Among 14 crystals that contain bismuth, which one has a density of 9.43 g/cm³, within 0.20 g/cm³? Calculations with CHGNet 0.3.0 in the chgnet package check one candidate at a time. The candidates and their known mean atomic mass are listed here.

| candidate | structure | mean atomic mass (u) |
|---|---|---|
| LiNbFeBiO6 | Pm | 46.1 |
| MnFeBi2O6 | R-3 | 62.5 |
| BiSbO4 | Cmmm | 65.8 |
| MnFeBi2O6 | P4/mmm | 62.5 |
| PdBi | NiAs type | 157.7 |
| RhBi | NiAs type | 155.9 |
| LaBiO3 | R3c | 79.2 |
| ScAlBi2O6 | P4/mmm | 58.6 |
| SrFeSnBiO6 | F-43m | 56.7 |
| FeRuBi2O6 | P4/mmm | 67.1 |
| Cs2AgBiCl6 | Fm-3m | 79.5 |
| BiFeO3 | R3m | 62.6 |
| AlAg6Bi | Pmm2 | 110.4 |
| ScGaBi2O6 | R3 | 62.9 |

The rule for crystals that contain bismuth is simple. A higher mean atomic mass mostly comes with a higher density. So mean atomic mass guides the search.

SrFeSnBiO6 is calculated first. Its density is 6.80 g/cm³. That is too low. So a crystal with a higher mean atomic mass is next: Cs2AgBiCl6, with 79.5 u. It gives 4.03 g/cm³. The result for Cs2AgBiCl6 moved away from the target. This goes against the rule of thumb. So the mean atomic mass is not all that counts. The search goes on. Since the value is too low, we move to a higher mean atomic mass. The candidate is PdBi (157.7 u), which gives 11.28 g/cm³. The result is above the target. We pick a crystal with a lower mean atomic mass. This is AlAg6Bi, at 110.4 u. It gives 9.41 g/cm³. So this is the crystal we wanted. It meets 9.43 g/cm³.